For Cu3AsP (P-6m2), we searched for the pressure that brings the mean nearest-neighbour distance to 2.2307 Å, allowing a deviation of 0.0050 Å, using MACE-MPA-0 as implemented in MACE. Runs are available at 0, 2, 4 and 8 GPa and at no other settings.

The first run, at 0 GPa, gives 2.2793 Å. The value so far is too high. Since pressure usually brings the atoms closer together, the next run moved to 2 GPa, which gave 2.2616 Å. A straight line through the last two runs reaches the target at about 5.5 GPa. The nearest available setting is 4 GPa, which gives 2.2463 Å. The last step went the right way but not far enough, so we continued to 8 GPa. This gives 2.2206 Å. The target of 2.2307 Å is bracketed by the results for 4 GPa and 8 GPa, adjacent settings, but both miss the tolerance. The best available choice is 8 GPa, giving 2.2206 Å. Drawing a straight line between the two results, the target would be reached at about 6.4 GPa.